Finding the share of P replaced by As for a target longitudinal speed of sound in LaP (rock salt)

At which share of P replaced by As does the longitudinal speed of sound of LaP (rock salt) come to 5.138 km/s? The answer is found by calculations with PBEsol in Quantum ESPRESSO 7.5. A deviation of up to 0.030 km/s is accepted. Runs are possible only at the following settings: 0, 25, 50, 75 and 100 %.

At 100 %, the first run gives 4.525 km/s. With 50 %, the second run gives 4.806 km/s. It is chosen because the first run, made at the end of the range, gave a value that is too low. Only one side of the range was left to search.

The direction was right, but the step was too small. A run at 0 %, further along, follows. The result is 5.153 km/s. The result is close enough to the target. The search finishes after three runs. An interpolation between the runs puts the exact value of 5.138 km/s at about 2.2 %.